The aim is to find the biaxial strain in the (001) plane at which Cu6MoSnS8 (Pm) has an in-plane stress of 0.655 GPa, to within 0.100 GPa. I use PBEsol in GPAW. The settings I can compute are limited to -1, -0.5, +0.5 and +1 %.

At +1 %, the result is 1.207 GPa.

My current result is too high, and more stretching needs more tensile stress. I therefore chose +0.5 % and obtained 0.602 GPa.

That is within the tolerance, so the search ends here.